The aim is to locate the biaxial strain in the (001) plane for which the mean nearest-neighbour distance of HfSnPb2O6 (P4mm) comes to 2.1300 Å within 0.0007 Å, using PBEsol in VASP. We can run the calculation at -1, -0.5, 0, +0.5 and +1 % and at no other setting.

At +0.5 %, the first result is 2.1412 Å. At this point the result is too high. We know that stretching a crystal usually moves its atoms apart, so the search moves to −0.5 %, and that run gives 2.1341 Å. Following a linear estimate based on the last two runs, the target lies near −1.08 %. The nearest available choice, −1 %, gives 2.1301 Å. That meets the target within the tolerance, so we can stop here.